The task is to determine at which thickness of a hydrogen-capped film with (11-20) faces the minimum direct gap of Si (P6_3/mmc) comes to 3.2 eV within 0.1 eV. Each run is a PBE calculation in GPAW. Before these calculations, the structures were relaxed with PBEsol, a different method. In this exercise the calculations can be carried out only at the settings 3.8, 5.7, 7.7 and 9.6 Å, so the answer must be chosen from among these values.

A first calculation at 5.7 Å yields 2.4 eV. The value is below the target. Since one run alone does not show the direction, we try 9.6 Å next and obtain 1.6 eV. Since the value moved away from the target, we go to 3.8 Å on the other side instead and find 3.2 eV. This is within the tolerance of the target, so the search ends here.